Aim: find the biaxial strain in the (100) plane at which ZnGeN2 (Pna2_1) has a volume per atom of 11.78 Å³, within 0.01 Å³, using PBE in GPAW 26.7.0. We can run at -1.5, -1, -0.5 and 0 % only.

The first run, at −1.5 %, gives 11.54 Å³. The value so far is too low. Since stretching a crystal usually gives it more volume, the next run uses −1 %, which gives 11.62 Å³. A straight line through the two latest runs hits the target at about 0.00 %. At 0 %, the nearest available setting, the result is 11.78 Å³. This is within tolerance of the target, so the search ends.